## Identifying one of the crystals of space group R3 with a specified band gap

The task is to find which of 9 crystals of space group R3 has a band gap of 1.028 eV, within 0.070 eV. The band gap is calculated for one candidate at a time with PBEsol in FLEUR. Prior to these calculations, all structures had been relaxed using PBE. The following table gives the known mean atomic mass of each candidate.

```
candidate,mean atomic mass (u)
Co3NiGe4,65.8
Ru4Si3Ge,70.1
ScIn3O6,48.5
GaIn3O6,51.0
Co6NiPtSi8,52.0
NiAuSn2,123.3
AlGaIn2O6,42.2
MgCdPb2O6,64.7
Co3PtSi4,60.5
```

The choice is guided by a trend seen in earlier results for crystals of space group R3: where the mean atomic mass is higher, the band gap is mostly smaller. First, Co3PtSi4 was calculated, giving 0.000 eV. As the value is too low, the search moved to a lower mean atomic mass, choosing AlGaIn2O6 (42.2 u). The calculation gave 1.783 eV. Drawing a straight line through the previous two results pointed to a mean atomic mass of about 49.9 u. Among those left, GaIn3O6 (51.0 u) was closest. Its result was 1.056 eV. The result matches the target of 1.028 eV, so this is the crystal that was looked for. The search took three runs.